For YSc2N3 (I4/mmm), the density depends on the biaxial strain in the (110) plane. Runs with PBEsol in VASP are used to find where it equals 5.013 g/cm³, within 0.009 g/cm³. The available runs are limited to -2.25, -1.5, -0.75 and 0 %.

The search starts at 0 %, where the value is 4.961 g/cm³. The value so far is too low. It is known that stretching a crystal usually lowers its density. The next setting is therefore −1.5 %, on the side this points to. It gives 5.075 g/cm³.

A straight line through the last two runs reaches the target at about −0.68 %. The nearest available setting is −0.75 %, and it gives 5.018 g/cm³. The result falls within the tolerance around the target. The search is complete after three runs.